I tried to determine the thickness of a film with (11-20) faces at which ThCd2 (P6/mmm) reaches a mean nearest-neighbour distance of 3.071 Å, allowing a deviation of 0.002 Å. All runs were done with r2SCAN in the unnamed plane-wave code. Only 5, 7.5, 10 and 12.5 Å could be used as settings in my runs.

I started at 12.5 Å and got 3.064 Å. I began with the extreme setting, but the value it gave was too low. All remaining settings lay on one side of it. With 10 Å I obtained 3.070 Å. The result is within the tolerance, which ended the search after two runs.